### Pressure as a handle on the lattice parameter c of MnBr2 (C2/m)

Using rev-vdW-DF2 in VASP 6.6.1, we vary the pressure for MnBr2 (C2/m) until its lattice parameter c comes to 6.06 Å, within 0.01 Å. The set of possible settings is limited to 0, 0.5, 1 and 1.5 GPa.

We start at 0 GPa and obtain 6.21 Å. The current result is too high. We know that pressure usually shortens the lattice parameters, so we move to 0.5 GPa, and the value there is 6.12 Å. A straight line through the two latest results hits the target at about 0.83 GPa. The closest setting is 1 GPa, with a result of 6.06 Å. That is close enough to the target of 6.06 Å, and the search stops.